**Locating the pressure at which Fe7NiPt8 (Cmmm) reached the desired volume per atom**

We sought the pressure at which Fe7NiPt8 (Cmmm) had a volume per atom of 13.209 Å³, within 0.040 Å³, and answered the question with PBEsol in VASP. Calculations could be performed at 0, 4, 8 and 16 GPa, and at these settings alone.

The first run, at 0 GPa, gave 13.331 Å³. The current result was too high. As pressure lowers the volume per atom, the setting was moved to 4 GPa, where the value came out at 13.112 Å³. Neither of the neighbouring settings 0 GPa and 4 GPa gave a result within the tolerance, although the target of 13.209 Å³ lay between them. Of the two, 4 GPa was closer, with 13.112 Å³. By a straight line between the results, the target corresponded to about 2.2 GPa.